**A computational search of crystals of space group I4mm for a specified elastic constant C11**

This search targets an elastic constant C11 of 441.29 GPa, within 20.00 GPa, among 11 crystals of space group I4mm. Each candidate is calculated separately with PET-OMAD-S in UPET. For each candidate, the formation energy is known from earlier calculations and is listed below.

\begin{tabular}{lr}
\hline
candidate & formation energy (eV/atom) \\
\hline
TiTaNbC3 & -0.7971 \\
Zr2NbCN2 & -1.4169 \\
GaCuRu & -0.0266 \\
ZrHfTiN3 & -1.9260 \\
Ti2NbCN2 & -1.4329 \\
La2Sc2SiSn & -0.6238 \\
MoSiC & 0.2933 \\
SrAgGe3 & -0.3454 \\
GaCuAg & -0.0250 \\
NbW3Si7Ge & -0.4205 \\
Hf2NbCN2 & -1.4399 \\
\hline
\end{tabular}

Prior data on crystals of space group I4mm link a higher formation energy with a lower elastic constant C11 in most cases. This relation directs the search.

For GaCuAg, the first candidate, the elastic constant C11 comes out as 105.42 GPa.

The value is too low. Next comes Hf2NbCN2, with a lower formation energy of -1.4399 eV/atom, giving 465.52 GPa.

The last two results, joined by a straight line, point to a formation energy of roughly -1.3447 eV/atom. Zr2NbCN2, with -1.4169 eV/atom, is nearest among those left and returns 429.12 GPa.

The search concludes with this crystal, which matches the target.